To identify which of 11 crystals of space group P-3m1 that contain silver has a shear modulus of 36 GPa within 1 GPa, we compute the shear modulus of individual candidates sequentially with PET-OMat-S in UPET 0.3.1. The mean nearest-neighbour distance of each candidate, known from earlier calculations, is listed below.

| candidate | mean nearest-neighbour distance (Å) |
|---|---|
| Al5CoAg2 | 2.672 |
| Ag2Au3Pd4Sn3 | 2.798 |
| CrAgTe2 | 2.842 |
| SrAg2Se2 | 2.839 |
| AgPtSn2 | 2.777 |
| InCu2Ag | 2.740 |
| Al6Co3AgIr2 | 2.539 |
| AlAgTe2 | 2.898 |
| LiAg2 | 2.766 |
| NiAg | 2.575 |
| SrAg2S2 | 2.734 |

Earlier results for crystals of space group P-3m1 that contain silver show that those with a larger mean nearest-neighbour distance mostly have a lower shear modulus. This tendency guides the choice of candidates.

1. The search starts with Al5CoAg2, which gives 28 GPa.
2. The result being too low, the search proceeds to NiAg, whose mean nearest-neighbour distance of 2.575 Å is smaller. It returns 37 GPa.

Its result meets the target of 36 GPa, so this is the crystal that was looked for.